The volume per atom of 13 crystals of space group R3m is to be calculated with SevenNet-0 in SevenNet 0.13.0, one candidate at a time, until one meets 32.4 Å³ within 0.8 Å³. The mean atomic mass is already known for every candidate and is listed in the table below.

| candidate | mean atomic mass (u) |
|---|---|
| In2SbAs | 106.6 |
| Mg2PBr | 39.9 |
| LiAgO | 43.6 |
| Sr2ZrHfO6 | 54.1 |
| KNbO3 | 36.0 |
| MgZnTe2 | 86.2 |
| NaSbSeO | 59.9 |
| Al2Ga3As5 | 63.8 |
| MgSiN2 | 20.1 |
| Al2Ga5SbAs6 | 69.6 |
| TiSn3TeS7 | 63.0 |
| Ga7As2P5 | 56.6 |
| Al5As3P2 | 42.2 |

Previous results for crystals of space group R3m suggest that their volume per atom mostly rises with the mean atomic mass, being larger where the mean atomic mass is higher. This relation guided which candidates were tried. The first calculation, for LiAgO, yields 12.5 Å³. With the result too low, the search moves to In2SbAs, whose mean atomic mass of 106.6 u is higher, and obtains 33.0 Å³. The search thus ends with this crystal as the one that was sought.